## Maximum zone-centre phonon frequency without LO shift of TiN (rock salt) as a function of strain along [111] under uniaxial stress

Calculations with MEAM in LAMMPS were used to determine the strain along [111] under uniaxial stress at which the maximum zone-centre phonon frequency without LO shift of TiN (rock salt) reaches 485.6 cm⁻¹, within 0.8 cm⁻¹. No settings other than -3.6, -2.4, -1.2 and 0 % were considered in the calculations.

The search is started at −3.6 %, where 489.3 cm⁻¹ is obtained.

A value that was too high was obtained in the first run, which used one of the two extreme settings. The remaining candidates all lay on one side, and −2.4 % was taken next. The result was 486.0 cm⁻¹. This value lies within the tolerance, so the search was concluded after two runs.